# Control of the strain along [110] under uniaxial stress to set the mean nearest-neighbour distance of BaO2 (I4/mmm)

Calculations with PBE (SIESTA) are used to find the strain along [110] under uniaxial stress that brings the mean nearest-neighbour distance of BaO2 (I4/mmm) to 1.9145 Å, within 0.0008 Å. Calculations are available only at the following settings: -1.5, 0, +1.5 and +3 %.

An initial run at 0 % gives 1.9200 Å. The value exceeds the target, and the direction of change is not yet known. A run at +3 % gives 1.9119 Å. The linear estimate is +2.0 %. The nearest setting, +1.5 %, is calculated next and gives 1.9160 Å. The search terminates with no qualifying setting. Between the neighbouring settings +1.5 % and +3 % the result crosses the target of 1.9145 Å, but both values miss it by more than the tolerance. +1.5 % comes closest with 1.9160 Å, and linear interpolation locates the target at roughly +2.0 %.

For reference, the full set of runs is tabulated below in order of execution.

| strain (%) | mean nearest-neighbour distance (Å) |
|---|---|
| 0 | 1.9200 |
| 3 | 1.9119 |
| 1.5 | 1.9160 |